# Which of the crystals of space group P4mm that contain lead reaches the wanted density of states near the Fermi level

This search goes through 8 crystals of space group P4mm that contain lead to find a density of states near the Fermi level of 0.681 states/eV per atom, within 0.010 states/eV per atom. One candidate is calculated at a time, using PBE in VASP 6.6.1. The volume per atom of each candidate is known from earlier calculations:

| candidate | volume per atom (Å³) |
|---|---|
| BaZrNbPbO6 | 14.4 |
| Zn2PbSbP | 26.0 |
| SrTiRuPbO6 | 12.4 |
| ZrRuPb2O6 | 13.8 |
| Mn2Pb2AsP | 21.1 |
| La2Pd3IrPb4 | 24.7 |
| Cu2PbAsP | 21.4 |
| BaZrRuPbO6 | 14.1 |

Among crystals of space group P4mm that contain lead, a larger volume per atom mostly goes with a higher density of states near the Fermi level, according to earlier results. The search uses this as a guide.

1. The search starts with BaZrNbPbO6, which gives 0.281 states/eV per atom.
2. The value lies below the target, so the next candidate needs a larger volume per atom. La2Pd3IrPb4, with 24.7 Å³, gives 0.686 states/eV per atom.

That matches the target of 0.681 states/eV per atom, so this is the crystal sought. The search stops here.